This memo reports a search for the pressure at which SrZrCo2O6 (P4/mmm) has a lattice parameter c of 7.400 Å, to within 0.007 Å. All runs use PBEsol in GPAW. Only the following settings can be checked: 0, 3, 6, 9 and 12 GPa.

First, at 6 GPa: 7.460 Å. Current result: too high. It is known that pressure usually shortens the lattice parameters. That points to 12 GPa, which gives 7.397 Å. The result meets the target (7.400 Å) within tolerance. Search complete.